**Setting the volume per atom of CoCuSi2 (Pmc2_1) by biaxial strain in the (001) plane**

Which biaxial strain in the (001) plane gives CoCuSi2 (Pmc2_1) a volume per atom of 12.391 Å³? A deviation of up to 0.020 Å³ is accepted. The volume per atom is calculated with PBEsol in the unnamed plane-wave code. Calculations can be done for -1, 0, +1 and +2 % and for no other setting.

The first setting tried is 0 %. It yields 12.158 Å³. The result is too low, and stretching a crystal usually gives it more volume. So +2 % is the next setting. It yields 12.402 Å³. This meets the target, 12.391 Å³, within the tolerance. The search took two runs.